Calculations with PBEsol in the unnamed plane-wave code are run on one candidate at a time to find which of 9 crystals of space group P31m that contain phosphorus has a bulk modulus of 160.2 GPa, within 5.0 GPa.

Earlier calculations supply the mean nearest-neighbour distance for the candidates, tabulated here.

| candidate | mean nearest-neighbour distance (Å) |
|---|---|
| Al6Sb3AsP2 | 2.4642 |
| B6P5N | 1.7921 |
| In6SbAs3P2 | 2.6023 |
| Al3In3SbAs3P2 | 2.4897 |
| Al6Sb3As2P | 2.4793 |
| In6Sb2AsP3 | 2.6050 |
| In6SbAs2P3 | 2.5886 |
| In6PN5 | 2.1858 |
| Al6PN5 | 1.9306 |

For crystals of space group P31m that contain phosphorus, earlier data link a larger mean nearest-neighbour distance to a lower bulk modulus in most cases, and this steers the selection.

The first candidate is In6Sb2AsP3, with a bulk modulus of 54.3 GPa. Too low, so the search moves to a smaller mean nearest-neighbour distance and takes Al6PN5, with 1.9306 Å. The result is 171.3 GPa. As the value is above the target, Al6Sb3AsP2 is chosen next for its larger mean nearest-neighbour distance of 2.4642 Å. It yields 64.1 GPa. That is too low. The next candidate has a smaller mean nearest-neighbour distance: In6PN5 (2.1858 Å), which gives 118.8 GPa. Search closed without a match. On the results so far and the rule guiding the search, the wanted crystal should have a mean nearest-neighbour distance between 1.9306 Å and 2.1858 Å, but none of the untried candidates falls within that range. The nearest result was that of Al6PN5, at 171.3 GPa.